For Ga5InAs3P3 (P3m1), the pressure that gives a density of 5.101 g/cm³, within 0.010 g/cm³, is sought here with PET-OMat-S+D3(BJ) in UPET 0.3.1. The accessible settings are limited to 0, 1.5, 3 and 4.5 GPa, and no intermediate values can be run.

The search starts at 0 GPa, which gives 4.821 g/cm³. At this stage the value is too low. Given that pressure raises the density, 1.5 GPa is the setting to try next, and it gives 4.920 g/cm³. The last two runs, joined by a straight line, put the target near 4.2 GPa. 4.5 GPa is the closest available setting and gives 5.100 g/cm³. This meets the target of 5.101 g/cm³ within the tolerance, and no further runs are needed after three runs.